Which of 13 crystals of space group Cm reaches a band gap of 3.64 eV, within 0.10 eV? To answer this, I computed the band gap of one candidate at a time with PBEsol in VASP.

The following table gives the previously calculated volume per atom for each candidate.

| candidate | volume per atom (Å³) |
|---|---|
| Al5Ga3N8 | 10.79 |
| SnO2 | 13.74 |
| PbTeI6 | 37.55 |
| GaAlN2 | 10.92 |
| Si5Ge11 | 21.79 |
| Mg2BeS3 | 18.94 |
| Al3GaO6 | 9.65 |
| Ga3AlN4 | 11.12 |
| Ga3InN4 | 12.32 |
| MgZn3O4 | 11.84 |
| Sc3Al5N8 | 11.66 |
| TiC | 10.13 |
| Si13Ge3 | 20.50 |

Earlier results for crystals of space group Cm show that those with a larger volume per atom mostly have a smaller band gap. I used this trend to guide the choice of candidates.

My first calculation was for Sc3Al5N8, giving 3.13 eV. The result lies below the target, which calls for a smaller volume per atom. I took Al3GaO6, at 9.65 Å³, and its calculation gave 3.70 eV. This agrees with 3.64 eV within the tolerance, so no further candidates needed to be examined.